This search covers 14 crystals that contain tungsten. The goal is a density of states near the Fermi level of 0.403 states/eV per atom, within 0.010 states/eV per atom. Each candidate is calculated in turn with HSE06 in the unnamed plane-wave code. Before these calculations, all structures had been relaxed with r2SCAN.

The mean atomic masses of all candidates are known in advance. They are shown below.

```
candidate  structure  mean atomic mass (u)
Ta4WMo5       P4/mmm                138.74
Ta2WN3          Amm2                 97.96
Al2WMo5        P-4m2                 89.69
HfWSi           Ima2                130.14
TaWMo2As4       Pmm2                107.05
W2SiGe          Cmmm                117.10
Ta4W            I4/m                181.53
AlCuW           Imma                 91.46
PtIrWMo         Pmmm                166.77
WMo8          I4/mmm                105.72
TaWSi2C4        P3m1                 58.63
V3Ga2WC2        P3m1                 62.52
Ta2WMo3       P4/mmm                138.93
WSi2C3          P3m1                 46.01
```

Earlier results for crystals that contain tungsten show a trend. Those with a higher mean atomic mass mostly have a higher density of states near the Fermi level. This trend guides the choice of candidates.

First, Ta4W is calculated. It gives 0.820 states/eV per atom. The value is too high. The next crystal, V3Ga2WC2, has a lower mean atomic mass of 62.52 u. The result is 0.397 states/eV per atom. The value for V3Ga2WC2, 0.397 states/eV per atom, is within the tolerance. The search is complete.